I looked for the biaxial strain in the (0001) plane at which Si5Sn (P3m1) has a volume per atom of 23.442 Å³, allowing 0.080 Å³ either way, using GFN1-xTB in tblite. Only the settings -2.4, -1.2, 0, +1.2 and +2.4 % can be run, and no values in between.

At +2.4 %, the first calculation gave 24.251 Å³. With the result too high, I relied on the fact that stretching a crystal usually gives it more volume. That points towards +1.2 %, which gave 23.816 Å³. Drawing a straight line through the last two results, one arrives at about +0.2 %. The closest setting available is 0 %, and it gave 23.410 Å³. As this is within the tolerance, no further runs were needed. The search took three runs in total.